Finding the pressure that gives TaNb3N4 (R-3m) a chosen lattice parameter a

The aim is to find the pressure at which TaNb3N4 (R-3m) has a lattice parameter a of 3.1006 Å, within 0.0010 Å. The runs were made with r2SCAN in VASP. Calculations can be run only at the settings 0, 2.5, 5 and 7.5 GPa, so the answer has to be taken from among these values.

A first run is made at 0 GPa. It gives 3.1227 Å. It is known that pressure usually shortens the lattice parameters. As the value obtained so far is too high, the search moves to 5 GPa, and the result there is 3.1077 Å. A straight line through the last two runs reaches the target at about 7.4 GPa. The nearest available setting is 7.5 GPa, which gives 3.1004 Å. This is within the tolerance of the target, so the search ends after three runs.